Finding a target transverse speed of sound among crystals that contain mercury

The target is a transverse speed of sound of 1.311 km/s, with a tolerance of 0.030 km/s. The candidates are 11 crystals that contain mercury. The transverse speed of sound comes from PET-OMat-S calculations in UPET, one crystal at a time. For all candidates, the mean atomic mass is known in advance. It is listed here.

| candidate | structure | mean atomic mass (u) |
|---|---|---|
| GaAgHg2Se4 | I-42m | 112 |
| NaHgBr2 | R-3m | 96 |
| MgCdHgO3 | Cmc2_1 | 64 |
| Zn4Hg2SeS5 | P3m1 | 75 |
| MgCdHg3S5 | Imm2 | 90 |
| K3ZnHg2Sb3 | R32 | 105 |
| Li2HgI4 | P-42m | 103 |
| NaEuInHg | P4/nmm | 123 |
| Ba2MnHgO4 | P4/mmm | 74 |
| Mg4ZnHgAs4 | P3m1 | 66 |
| Mn4Hg2SeS5 | P3m1 | 72 |

The choice is guided by earlier results for crystals that contain mercury. In these, a higher mean atomic mass mostly comes with a lower transverse speed of sound.

1. Starting with K3ZnHg2Sb3 gives 1.595 km/s.
2. The result is above the target. The next candidate should have a higher mean atomic mass. NaEuInHg, at 123 u, gives 1.301 km/s.

The crystal meets the target. No further candidates are needed.